We ask at which biaxial strain in the (100) plane the in-plane stress of Si2GeN4 (Pm) reaches -4.50 GPa within 0.40 GPa, and answer this with GFN1-xTB calculations in tblite 0.8.0. We compute this quantity only at -1.5, -0.75, +0.75 and +1.5 %.

The first run, at +0.75 %, gives 2.19 GPa. The value so far is too high. Since more stretching needs more tensile stress, the next run uses -0.75 %, which gives -2.26 GPa.

A straight line through the last two runs reaches the target at about -1.51 %. The nearest available setting, -1.5 %, gives -4.59 GPa. The result meets the tolerance, and no further runs are needed.